## Screening crystals that contain phosphorus for a target minimum direct gap

This search covers 10 crystals that contain phosphorus. The aim is a minimum direct gap of 7.311 eV, within 0.200 eV, calculated with mBJ in VASP 6.6.1, one crystal after another. The structures come from an earlier relaxation with PBE, a different method from the one used here.

Known beforehand for all candidates, the mean atomic mass is:

| candidate | mean atomic mass (u) |
|---|---|
| Ga3PN2 (Imm2) | 44.69 |
| Al6P5N (C222) | 27.56 |
| MgSiP2 (I-42d) | 28.58 |
| AlInP2 (R3m) | 50.94 |
| Al3GaAs3P (R3m) | 50.80 |
| LiPF6 (R-3) | 18.99 |
| Al3InP4 (R3m) | 39.96 |
| Ga4As3P (I-42m) | 66.83 |
| BP (zinc blende) | 20.89 |
| Al5Sb2As2P (Cm) | 55.92 |

Within crystals that contain phosphorus, earlier results show that a higher mean atomic mass mostly means a smaller minimum direct gap. The search relies on this rule for these crystals only.

The calculation for Al6P5N, our first pick, gives 2.032 eV.

We need a higher value and turn to LiPF6, with a lower mean atomic mass of 18.99 u. It returns 11.119 eV.

We fit a straight line to the last two results and find a mean atomic mass of about 22.58 u. Among the rest, BP (20.89 u) is nearest. It gives 4.259 eV.

The search stops here after three runs. The results so far and the search rule put the wanted mean atomic mass between 18.99 u and 20.89 u, but none of the untried candidates falls in that range. The closest result is 4.259 eV for BP.